The volume per atom of LaY3Pt4Bi4 (Cm) depends on the biaxial strain in the (001) plane, and the task is to find the setting at which it equals 25.53 Å³ within 0.05 Å³. All calculations use PET-OMAD-S in UPET. Runs can be carried out only at -1.2, 0, +1.2 and +2.4 %, so the answer has to be found among these settings.

The initial run is made at 0 % and gives 25.17 Å³. Stretching a crystal usually gives it more volume, as is known from physics. With the current value too low, this fixes the side on which the next setting lies, and +2.4 % was therefore run. Its result was 25.87 Å³.

The last two runs define a straight line that crosses the target at about +1.2 %. Of the available settings, +1.2 % is closest, and it yields 25.52 Å³. This is within the tolerance, and the search ends here after three runs.